The task is to find the strain along [100] under uniaxial stress at which Si2Ge (Cm) has a volume per atom of 20.97 Å³, within 0.02 Å³, using Tersoff calculations in LAMMPS 22 Jul 2025. Not every setting is open to calculation. Runs can be carried out at -2, -1, 0, +1 and +2 % only.

At 0 %, the starting point, the result is 20.85 Å³. The result so far is too low, and physics points the way: stretching a crystal usually gives it more volume. Moving accordingly to +1 % gives 20.96 Å³. With that, the target of 20.97 Å³ is met within the tolerance after two runs.